We have 8 crystals that contain hafnium and want one with a density of 6.58 g/cm³, give or take 0.20 g/cm³. The density is obtained from MACE-MPA-0 calculations in MACE, for one candidate after another. As a guide, the following table lists the mean atomic mass of each candidate, which is known beforehand.

\begin{tabular}{lrr}
\hline
candidate & structure & mean atomic mass (u) \\
\hline
HfTa2CN2 & P-3m1 & 96.74 \\
HfTaO4 & P4/mmm & 70.57 \\
ZrHf2MoO8 & P-42m & 56.01 \\
ZrHf4Ti3O4 & Cm & 84.40 \\
ScHf3Al12 & P4mm & 56.51 \\
SrCaHfTiO6 & I-4 & 45.00 \\
Hf2TiNbO8 & I-4m2 & 52.15 \\
Sr2HfPbO6 & I4/m & 65.69 \\
\hline
\end{tabular}

We choose with a rule drawn from earlier results for crystals that contain hafnium: a higher mean atomic mass mostly means a higher density. We start with HfTaO4, whose density comes out as 11.00 g/cm³. That is too high, so next we take a crystal with a lower mean atomic mass: Hf2TiNbO8, whose mean atomic mass is 52.15 u. It gives 8.24 g/cm³. Too high. The next candidate, SrCaHfTiO6, has a lower mean atomic mass (45.00 u) and gives 5.89 g/cm³. There is no match, then. According to both the search rule and the results in hand, the crystal we want ought to have a mean atomic mass somewhere between 45.00 u and 52.15 u. None of the untried candidates lies between those values. Of everything computed, SrCaHfTiO6 came closest, at 5.89 g/cm³.